# On the pressure required for a given lattice parameter b of Ag5I2F3 (Immm)

The question is at which pressure the lattice parameter b of Ag5I2F3 (Immm) reaches 5.266 Å, within 0.008 Å. I approached it with MACE-MPA-0+D3(BJ) calculations in MACE 0.3.16. The available settings are limited to 0, 1.5, 3 and 4.5 GPa, so the answer has to be taken from among these.

At 0 GPa, the calculation gives 5.385 Å. Because pressure usually shortens the lattice parameters, and the current value is too high, the appropriate next step is 1.5 GPa. The run there gives 5.331 Å. Linearly, the target would be reached at about 3.3 GPa. The nearest setting available is 3 GPa, and it yields 5.287 Å. Going further in the same direction, at 4.5 GPa, the result was 5.247 Å. Neither 3 GPa nor 4.5 GPa gives a result within the tolerance, although the target of 5.266 Å lies between their results and the two are neighbouring settings. The search therefore ends with no match. The better of the two is 4.5 GPa, at 5.247 Å, and a straight line between the results would meet the target near 3.8 GPa.

For reference, the table below lists all runs described above, in the order in which they were made.

| pressure (GPa) | b (Å) |
|---|---|
| 0 | 5.385 |
| 1.5 | 5.331 |
| 3 | 5.287 |
| 4.5 | 5.247 |